We have 15 point defects in crystals that contain sulfur, and we want to find one with a change in volume per atom of -1.790 %, within 0.200 %. The change in volume per atom is calculated with PBE+D3(BJ) in GPAW 26.7.0, one candidate at a time. The table below lists the distance to the site's neighbours of each candidate, known from earlier calculations.

```
candidate,crystal structure,defect,mean distance to neighbours (Å)
TaW2MoS8,Pmm2,"Ga-doped, cell of 24 atoms",2.4767
In4Se3S,P3m1,16.7% Bi,2.9947
HfSnSe2S2,Pm,"Ti-doped, cell of 24 atoms",2.5309
Bi2Sb2Te5S,Cm,"Mg-doped, cell of 30 atoms",2.9691
TaMoS4,P-3m1,"Re-doped, cell of 36 atoms",2.3963
W4TeS7,P3m1,"P-doped, cell of 36 atoms",2.4246
WS2,R3m,12.5% Sb,2.7437
InS,P6_3/mmc,"Zn-doped, cell of 32 atoms",2.4300
NbWSeS3,P3m1,16.7% Br,2.6634
WSnSe2S2,P3m1,"Mo-doped, cell of 24 atoms",2.5227
Hf2SeS3,P3m1,"Sc-doped, −1.5% biaxial strain in the (0001) plane, cell of 24 atoms",2.5450
PtTeS,P3m1,25% Sb,2.6630
In2SeS,P-6m2,"Ge-doped, cell of 32 atoms",2.5954
WMoSe3S,Pmn2_1,16.7% P,2.4190
TaMoSe2S2,P3m1,"As-doped, −1.5% biaxial strain in the (0001) plane, cell of 24 atoms",2.5410
```

Earlier calculations on point defects in crystals that contain sulfur show a trend that guides our choice: crystals of this kind with a larger distance to the site's neighbours mostly have a larger change in volume per atom.

We start with Ge-doped In2SeS, whose change in volume per atom comes out as -0.469 %. The result is above the target. Moving to a smaller distance to the site's neighbours leads to Ga-doped TaW2MoS8, whose distance to the site's neighbours is 2.4767 Å. The calculation gives 2.082 %. The result for Ga-doped TaW2MoS8 does not follow the rule of thumb and moves away from the target. So we should not rely on the distance to the site's neighbours alone. The search continues. Since the value exceeds the target, the next candidate should have a smaller distance to the site's neighbours. The calculation for WMoSe3S with 16.7% P, whose distance to the site's neighbours is 2.4190 Å, gives -3.180 %. If we draw a straight line through the last two results, it reaches the target at a distance to the site's neighbours of roughly 2.4342 Å. The closest remaining candidate is Zn-doped InS (2.4300 Å), which gives -1.696 %. The calculation for Zn-doped InS gives -1.696 %, which is close enough to -1.790 %. We are done after four runs.